Our question is which of 14 films with (110) faces has an ionisation energy of 4.738 eV, allowing a tolerance of 0.100 eV. We calculate the ionisation energy with PBEsol in Quantum ESPRESSO, one candidate after another. For each candidate we also know the band gap from previous calculations. These values are collected in the following table.

```
candidate       crystal structure    film  band gap (eV)
KTi2AlO6(110)                Amm2   6.4 Å           0.59
CdTe(110)             zinc blende   4.6 Å           1.98
HfTiO4(110)              I4_1/amd   4.8 Å           3.21
AlN(110)              zinc blende   6.2 Å           2.50
InP(110)              zinc blende   8.3 Å           1.26
LaTaN2O(110)                 Fmmm  11.2 Å           1.19
ZnO(110)              zinc blende   4.8 Å           1.51
InAlN2(110)                P4/mmm   4.4 Å           0.22
NaCl(110)               rock salt   4.0 Å           4.55
CdZnS2(110)                 I-42d   6.0 Å           2.03
Ba2CaMoO6(110)              Fm-3m   8.9 Å           1.92
CdSe(110)             zinc blende  17.2 Å           0.95
ScP(110)                rock salt   3.7 Å           0.66
Y2ScInN4(110)                P4mm  11.9 Å           0.94
```

A helpful pattern comes from earlier results for films with (110) faces: when the band gap is larger, the ionisation energy is mostly higher too. We use this to decide where to look.

For AlN(110), the first candidate, the result is 5.805 eV. This is too high, so we next try a crystal with a smaller band gap: InP(110), whose band gap is 1.26 eV. It gives 5.231 eV. Since the result is too high, the next candidate should have a smaller band gap. ScP(110), at 0.66 eV, gives 4.677 eV. With this result we have found the crystal we were after, and no further calculations are needed. In total, the search for 4.738 eV took three runs.